The aim is the share of P replaced by Sb at which ZnGeP2 (I-42d) has a lattice parameter c of 12.070 Å, to within 0.070 Å. Calculations use PBEsol in the unnamed code. Only the settings 0, 25, 50, 75 and 100 % are available for calculation, and no values in between can be run.

The first run, at 0 %, gives 10.709 Å.

The opening run, at the extreme setting, gave a value below the target. That leaves settings on a single side, and 50 % came next, with a result of 11.495 Å.

The last two runs, joined by a straight line, point to about 87 %. At 75 %, the nearest available setting, the result is 11.733 Å.

The result moved the right way, though not far enough. At 100 %, the next run gives 12.114 Å.

Since the result is within the tolerance, the search ends.